A crystal with a minimum direct gap of 3.40 eV, within 0.10 eV, was searched for among 11 crystals that contain bismuth. To this end, the minimum direct gap was computed with the unnamed code, using r2SCAN+D3(BJ), for one candidate at a time. Below, the mean nearest-neighbour distance known from earlier calculations is tabulated for each of the candidates.

```
candidate    structure  mean nearest-neighbour distance (Å)
InBiS3             R3m                                 2.66
Bi2TeSe2          R-3m                                 2.94
LaAl2BiO6        P-3m1                                 1.96
Bi2Sb2Te3S3         Pm                                 2.78
BiSb5Te9            Cm                                 3.03
Bi3SbTe3Se3         Cm                                 2.91
Bi2Sb4Te9           Cm                                 3.04
SrAgBiSe3       P2_1/m                                 2.85
BiSe2             C2/m                                 2.60
BiCl              C2/m                                 2.83
Bi2SeO5           Aem2                                 1.93
```

For crystals that contain bismuth, earlier results indicate that the minimum direct gap is mostly smaller when the mean nearest-neighbour distance is larger. This relation was applied in selecting the candidates.

The first candidate was SrAgBiSe3, for which a minimum direct gap of 1.29 eV was obtained.

A crystal with a smaller mean nearest-neighbour distance was required, since the result was too low. For LaAl2BiO6, with 1.96 Å, the calculation yielded 3.02 eV.

The value being below the target, the next candidate was Bi2SeO5, which has a smaller mean nearest-neighbour distance (1.93 Å). It gave 3.39 eV.

With this value, the crystal sought was found, and no further candidates were examined.